We had 12 crystals of space group C2/c that contain oxygen and wanted one with a density of 4.2 g/cm³, give or take 0.1 g/cm³. Each candidate took its own PET-OMat-S+D3(BJ) calculation in UPET 0.3.1, one after the other. The mean atomic mass of every candidate was already known and was listed as follows.

```
candidate,mean atomic mass (u)
NaAlSi2O6,20.2
CaPb2O5,66.8
RuO4,33.0
V2O5,26.0
NaGaSi2O6,24.5
VPO5,23.1
Al2SiO5,20.3
CaSi2O5,22.0
Nb2O5,38.0
CaSn2O5,44.7
SI2O6,42.4
HgO,108.3
```

The choice was guided by earlier results for crystals of space group C2/c that contain oxygen, where those with a higher mean atomic mass mostly also had a higher density. We picked CaPb2O5 to start with, and it came out at 7.1 g/cm³. With the result above the target, we chose V2O5, which had a lower mean atomic mass at 26.0 u, and got 4.2 g/cm³. That result met the target, and we were done after two runs.